Which biaxial strain in the (001) plane gives Zn4Si2GeSnN8 (P1) a mean nearest-neighbour distance of 1.844 Å? We accept results within 0.001 Å. The calculations use UPET with PET-OMat-S. We can only run the calculation at -3, -2, -1 and 0 %. No other settings are available.

Our first calculation is at 0 %. It yields 1.858 Å. From physics we know that stretching a crystal usually moves its atoms apart. The current value is too high, so we move to -2 %. The result is 1.844 Å. The value matches 1.844 Å within the tolerance, and no further run is needed.